## Search for a specified effective electron mass among crystals that contain hafnium

This memo describes a search among 13 crystals that contain hafnium for one with an effective electron mass of 0.31 mₑ, within 0.04 mₑ. Candidates are calculated one by one with PBE in CP2K 2026.2. Structural relaxation was carried out in advance with PBEsol, not with the method used for the values reported here. The candidates and their minimum direct gap, as obtained in earlier calculations, are listed in the table below.

```
candidate            minimum direct gap (eV)
ZrHf3O8 (C222)                           4.4
ScHf2TaO8 (I-4)                          4.0
HfSi2SnO8 (P3m1)                         3.0
HfTiSn2O8 (I-42m)                        2.5
CsLuHf2O6 (Pmm2)                         4.4
KHf2BiO6 (Pmm2)                          3.3
HfAl2PbO6 (P4/mmm)                       3.0
Hf2SiSnO8 (Cmm2)                         2.9
Mg2HfTiO6 (Fm-3m)                        1.2
Ba2ZrHfO6 (Fm-3m)                        3.3
Ba3Hf2SnO9 (P4/mmm)                      2.9
Zr2HfSnO8 (P-4m2)                        2.5
ZrHfPb2O6 (Pmm2)                         2.6
```

Previous results for crystals that contain hafnium suggest that a larger minimum direct gap is mostly accompanied by a larger effective electron mass. The next candidate is chosen on this basis.

For Hf2SiSnO8, the first candidate, the calculated effective electron mass is 0.47 mₑ.

To lower the result, the next crystal has a smaller minimum direct gap: HfTiSn2O8, at 2.5 eV. Its calculation gives 0.47 mₑ.

With the result too high, a candidate with a smaller minimum direct gap is selected, namely Mg2HfTiO6 at 1.2 eV. It yields 0.28 mₑ.

This crystal matches the target of 0.31 mₑ within the tolerance. The search ends after three runs.